**Searching crystals of two elements for a target minimum direct gap**

Which of 12 crystals of two elements has a minimum direct gap of 1.862 eV, within 0.200 eV? The minimum direct gap is calculated for one candidate at a time with AM05 in VASP. The crystal structures used here were relaxed beforehand with PBEsol.

Known beforehand is the mean atomic mass of every candidate:

```
candidate,mean atomic mass (u)
SiO2 (P6_422),20
SnC (zinc blende),65
Ta2O5 (Cmmm),63
Ga2S3 (R-3c),47
TiO2 (P6_422),27
Si7Ge9 (Pm),53
CaCl2 (Pnnm),37
AlAs (zinc blende),51
SiGe3 (R3m),61
GeO2 (P6_422),35
Si15Ge (Amm2),31
Si4Sn (C2),46
```

For crystals of two elements, earlier results link mean atomic mass and minimum direct gap. A higher mean atomic mass usually comes with a smaller minimum direct gap. The next candidate is chosen on this basis.

The first candidate is TiO2. Its minimum direct gap comes out at 3.464 eV.

Since this exceeds the target, the search moves to a higher mean atomic mass. CaCl2 has 37 u and gives 5.475 eV.

CaCl2 moved the result the wrong way despite its mean atomic mass. The mean atomic mass does not decide everything. The search continues. Being above the target, the result points toward a higher mean atomic mass, so we calculate SnC (65 u) and find 0.871 eV.

By a straight line through the last two results, the target lies near a mean atomic mass of 59 u. SiGe3 comes closest among the rest (61 u) and gives 0.355 eV.

Against the rule of thumb, SiGe3 moved the result further from the target. The mean atomic mass alone does not settle it. The search continues. We are below the target, so we move to AlAs, with a lower mean atomic mass of 51 u. Its result is 1.942 eV.

This is the crystal sought. The search took five runs.